A target work function among films with (0001) faces

Which of 14 films with (0001) faces has a work function of 4.65 eV, within 0.06 eV? We calculate the work function for one candidate at a time with PBEsol in VASP 6.6.1. Previous calculations provide the mean nearest-neighbour distance of each candidate. The table lists them.

```json
[
  {"candidate": "MgCd3(0001)", "crystal structure": "P6_3/mmc", "film": "5.0 Å", "mean nearest-neighbour distance (Å)": 3.0670},
  {"candidate": "NiPdPt(0001)", "crystal structure": "–", "film": "13 Å, Pd at the surface", "mean nearest-neighbour distance (Å)": 2.5661},
  {"candidate": "Li2Mg(0001)", "crystal structure": "–", "film": "15 Å, Mg at the surface", "mean nearest-neighbour distance (Å)": 3.0574},
  {"candidate": "NbGe2(0001)", "crystal structure": "P6_222", "film": "11.3 Å", "mean nearest-neighbour distance (Å)": 2.6223},
  {"candidate": "Mg3Au(0001)", "crystal structure": "P6_3/mmc", "film": "17.0 Å", "mean nearest-neighbour distance (Å)": 2.7388},
  {"candidate": "Mg(0001)", "crystal structure": "hcp", "film": "12.8 Å", "mean nearest-neighbour distance (Å)": 3.1803},
  {"candidate": "Rh(0001)", "crystal structure": "hcp", "film": "4.3 Å", "mean nearest-neighbour distance (Å)": 2.6038},
  {"candidate": "Fe3Mo(0001)", "crystal structure": "P6_3/mmc", "film": "4.0 Å", "mean nearest-neighbour distance (Å)": 2.3571},
  {"candidate": "ReW3(0001)", "crystal structure": "R-3m", "film": "3.6 Å", "mean nearest-neighbour distance (Å)": 2.4465},
  {"candidate": "Co(0001)", "crystal structure": "hcp", "film": "6.0 Å", "mean nearest-neighbour distance (Å)": 2.4074},
  {"candidate": "Ti(0001)", "crystal structure": "hcp", "film": "11.5 Å", "mean nearest-neighbour distance (Å)": 2.7429},
  {"candidate": "ZrCu2P2(0001)", "crystal structure": "P-3m1", "film": "18.2 Å", "mean nearest-neighbour distance (Å)": 2.3299},
  {"candidate": "Cu6IrSn(0001)", "crystal structure": "–", "film": "8 Å, Ir at the surface", "mean nearest-neighbour distance (Å)": 2.5594},
  {"candidate": "NaBi3(0001)", "crystal structure": "P6_3/mmc", "film": "5.6 Å", "mean nearest-neighbour distance (Å)": 3.3317}
]
```

Within films with (0001) faces, earlier results show that the work function is mostly smaller when the mean nearest-neighbour distance is larger. Candidates are chosen with this in mind. The first candidate is Ti(0001). Its work function comes out as 4.56 eV. Since the value is below the target, the next choice is Mg3Au(0001), whose mean nearest-neighbour distance is smaller at 2.7388 Å. The result is 3.33 eV. With Mg3Au(0001) the result got worse, contrary to the rule of thumb. This shows that the mean nearest-neighbour distance is only a rough guide. We continue. Since the value is below the target, the next choice is ZrCu2P2(0001), whose mean nearest-neighbour distance is smaller at 2.3299 Å. The result is 4.61 eV. With this result the target of 4.65 eV is met, and the search among the crystals is complete.